### Searching crystals of two elements for a chosen band gap

Question: which of 11 crystals of two elements has a band gap of 1.3 eV, within 0.3 eV? We calculate the band gap one candidate at a time, using GLLB-SC in GPAW 26.7.0. All calculations start from structures relaxed with PBEsol. The mean atomic mass is already known for every candidate. It is listed below.

```
candidate,structure,mean atomic mass (u)
TiO2,P6_222,27
SiO2,P4_12_12,20
TiO2,P2_1/c,27
GaN,zinc blende,42
Si3P4,P31c,30
BN,zinc blende,12
WO3,P6/mmm,58
CO2,Ima2,15
PbH2,Pnma,70
GaF3,R-3c,32
HfC,zinc blende,95
```

We pick candidates using earlier results for crystals of two elements. In that group, a higher mean atomic mass mostly means a smaller band gap.

The search begins with GaF3, which gives 9.0 eV.

The result is above the target. The next candidate should have a higher mean atomic mass. We take PbH2, whose mean atomic mass is 70 u, and get 1.9 eV.

Too high. We move to a higher mean atomic mass and try HfC (95 u). The result is 1.1 eV.

The result is close enough to the target. So this crystal is the one we wanted.